The aim here is to find the biaxial strain in the (010) plane that gives TiTa (Cmmm) a strain normal to the plane of -1.095 %, within 0.100 %. All runs use PBE, in CP2K. The available runs are limited to -1, -0.5, +0.5 and +1 %.

The first setting is -1 %. It gives 1.132 %. So far the value is too high. It is known that a crystal that is stretched in a plane usually gets thinner across it. The search therefore moves to +0.5 %, which gives -0.555 %. A linear estimate from the last two runs puts the target near +0.98 %. The closest available setting is +1 %, which gives -1.120 %. This lies close enough to the target of -1.095 %. The search stops after three runs.